This search goes through 13 crystals of four elements for a formation energy of -1.4701 eV/atom, within 0.1000 eV/atom. r2SCAN+D3(BJ)-ATM calculations in the unnamed plane-wave code treat one candidate at a time.

Candidates with their known mean atomic mass:

| candidate | structure | mean atomic mass (u) |
|---|---|---|
| YAgTeO | P3m1 | 85 |
| CaAlNO | Pmc2_1 | 24 |
| Ga4Te2SeS | Cm | 81 |
| TaMoTeS3 | P3m1 | 83 |
| Ca2AsH3O6 | P-62m | 21 |
| HfTiSi3Ge | C2 | 64 |
| HfTi2Ta2Si5 | R3m | 78 |
| In4CdSb4S | R3m | 109 |
| LaYAl2O6 | P4/mmm | 38 |
| ScHfTaO6 | P4_2nm | 56 |
| ZrHfGe2O8 | Cm | 45 |
| BaCaSn2O6 | I-42m | 51 |
| ScAlIn2N4 | Fmmm | 45 |

In earlier results for crystals of four elements, mean atomic mass and formation energy mostly rise together. A candidate with a higher mean atomic mass is therefore expected to have a higher formation energy. Starting with ScHfTaO6 gives -3.5860 eV/atom. That is too low, so the next candidate has a higher mean atomic mass: YAgTeO, at 85 u. It gives -1.5085 eV/atom. This is the crystal that was looked for, so the search ends.